Calculations with PET-OMAD-S in UPET 0.3.1, one candidate at a time, should find which of 10 crystals of space group P-6m2 has an elastic constant C13 of 90 GPa within 4 GPa. For each candidate, the mean nearest-neighbour distance is already known from earlier calculations:

| candidate | mean nearest-neighbour distance (Å) |
|---|---|
| KSr2AsI2 | 3.277 |
| Al3Ag | 2.800 |
| InBN2 | 1.954 |
| Ge2SnC | 2.151 |
| CaMg14Ta | 3.055 |
| PdPtSnBi | 2.740 |
| KIn6Ag4 | 2.896 |
| Cd4P2Se | 2.497 |
| ZrAlWC | 2.346 |
| TaNb4P5 | 2.523 |

Earlier results for crystals of space group P-6m2 show that those with a larger mean nearest-neighbour distance mostly have a lower elastic constant C13, and this guides the choice of the next candidate. For ZrAlWC, the first candidate, the calculated elastic constant C13 is 112 GPa. This is too high, so the next candidate has a larger mean nearest-neighbour distance: TaNb4P5, with 2.523 Å. It gives 149 GPa. The value for TaNb4P5 moves the wrong way. Clearly the mean nearest-neighbour distance is not all that counts. A larger mean nearest-neighbour distance should bring the value down, so we try CaMg14Ta (3.055 Å) and find 16 GPa. Joining the last two results by a straight line, we expect the target at a mean nearest-neighbour distance of about 2.759 Å. PdPtSnBi, at 2.740 Å, lies nearest and gives 89 GPa. With this result, the search has found the crystal it needs.